### Finding the thickness of a film with (311) faces at which Li2O (antifluorite) reaches a target mean nearest-neighbour distance

We want to know at which thickness of a film with (311) faces the mean nearest-neighbour distance of Li2O (antifluorite) comes to 1.9580 Å, allowing 0.0030 Å either way. Rigid-ion Morse calculations in LAMMPS 22 Jul 2025 will tell us. The settings you can choose from are 5.5, 9.7, 13.8 and 18 Å, and nothing in between can be run.

We start at 5.5 Å and get 1.9008 Å. With 13.8 Å, the next run gives 1.9579 Å. This is the only direction left, because the first run used the last setting at one end of the range and its value was too low. That is close enough to the target of 1.9580 Å, and we stop after two runs.